Determination of the pressure that sets the lattice parameter b of La2ScInO6 (P2_1/c)

Question: at which pressure does the lattice parameter b of La2ScInO6 (P2_1/c) reach 5.647 Å, within 0.006 Å? Calculations with PBEsol in the unnamed code are used to answer it. The settings at which a run can be performed are 0, 3, 6 and 9 GPa, and no intermediate values are available.

A first calculation at 0 GPa gives 5.664 Å. So far the result is too high. It is known that pressure usually shortens the lattice parameters. The next setting is therefore 6 GPa, and it yields 5.608 Å.

The last two runs define a straight line that meets the target at about 1.8 GPa. At 3 GPa, the nearest setting available, the result is 5.635 Å. Final state of the search: no setting within the tolerance. The results for the neighbouring settings 0 GPa and 3 GPa enclose 5.647 Å. Of the two, 3 GPa comes closest, at 5.635 Å. The straight-line estimate for reaching the target is about 1.8 GPa.